Screening crystals of two elements by effective electron mass

The aim is to find, among 11 crystals of two elements, one whose effective electron mass comes to 0.496 mₑ, within 0.020 mₑ. I ran PBEsol in the unnamed code for one candidate at a time. The table below lists the band gap of each candidate, taken from earlier calculations.

```
candidate            band gap (eV)
ZnSe (R3m)                    1.26
RbH (rock salt)               2.69
SnO2 (Pbcn)                   1.25
BaI2 (Pnma)                   3.15
GeO2 (P6_222)                 3.19
ZrO2 (I4_1/amd)               3.90
Pb3O4 (P4_2/mbc)              1.17
Li2O (antifluorite)           4.88
BaSe (rock salt)              1.84
SnC7 (P-43m)                  1.32
Na3P (ReO3 type)              0.34
```

The choice of candidates follows earlier results for crystals of two elements: there, those whose band gap is larger mostly have an effective electron mass that is larger as well.

I started with ZnSe, whose effective electron mass came out as 0.095 mₑ. Since the result was too low, the next candidate needed a larger band gap. I chose Li2O, with 4.88 eV, and got 0.507 mₑ. With this result within the tolerance, the search is over after two runs, and this is the crystal I was after.